Using PBEsol in VASP, we calculate the elastic constant C12 of 10 crystals of the CsCl type that contain nickel one by one until a value of 125.1 GPa, within 3.0 GPa, is found.

Earlier calculations provide the mean nearest-neighbour distance for every candidate. These values are collected below.

| candidate | mean nearest-neighbour distance (Å) |
|---|---|
| TiNi | 2.572 |
| NiB | 2.158 |
| GaNi | 2.488 |
| InNi | 2.686 |
| BeNi | 2.238 |
| ScNi | 2.706 |
| NiSn | 2.733 |
| NiGe | 2.538 |
| MnNi | 2.485 |
| ZnNi | 2.463 |

Among crystals of the CsCl type that contain nickel, a larger mean nearest-neighbour distance has mostly gone together with a lower elastic constant C12 in earlier results, and the choice of candidates is guided by this.

The search begins with NiSn. Its elastic constant C12 is 109.4 GPa.

Since the result is too low, the next candidate should have a smaller mean nearest-neighbour distance. We choose InNi, with 2.686 Å, and obtain 123.5 GPa.

This crystal is therefore the one that was sought, and the search ends after two runs.